The question is at which biaxial strain in the (001) plane the mean nearest-neighbour distance of Si4GeSn3 (P2) reaches 2.4764 Å, within 0.0007 Å. Calculations with GFN1-xTB in tblite answer it. Calculations are available only at -3, -2, -1 and 0 %, so the answer must be chosen from these settings.

Starting at −2 % gives 2.4664 Å. Because stretching a crystal usually moves its atoms apart, a value that is too low calls for a move to −1 %. That setting gives 2.4711 Å. A straight line through the two latest results gives about +0.1 % for the target. The nearest available setting, 0 %, yields 2.4763 Å. This meets the target of 2.4764 Å within the tolerance, and no further runs are needed.